# In search of the right biaxial strain in the (11-20) plane: the density of AlP (wurtzite)

Using WC in SIESTA, I looked for the biaxial strain in the (11-20) plane at which the density of AlP (wurtzite) equals 2.423 g/cm³ to within 0.005 g/cm³. I could only run the calculations at -3.6, -2.4, -1.2 and 0 %, so the answer has to come from those settings.

I started at 0 % and got 2.321 g/cm³. So far the value was too low. It is well established that stretching a crystal usually lowers its density, so the next setting to try was -1.2 %, and it gave 2.357 g/cm³. By a straight line through the last two points, the target should lie around -3.4 %. At -3.6 %, the nearest setting, the result is 2.425 g/cm³. That result lies within the tolerance, so three runs were all it took.

Here is the full record of those runs, in the order they were made.

```
strain (%)  density (g/cm³)
0                     2.321
-1.2                  2.357
-3.6                  2.425
```